The aim is to find the strain along [0001] under uniaxial stress at which the maximum atomic spin moment of Co3NiRu3 (R3m) reaches 1.468 μB, within 0.006 μB. This is determined by calculations with PBEsol in VASP 6.6.1. Runs are restricted to the settings -1.5, 0, +1.5 and +3 %.

A first calculation at 0 % gives a value of 1.432 μB. The value lies below the target. To establish the direction, a second run is made at +3 %, with the result 1.512 μB. A linear estimate from the last two runs places the target near +1.4 %. The closest available setting is +1.5 %, which gives 1.469 μB. This result lies within the tolerance, and the search ended.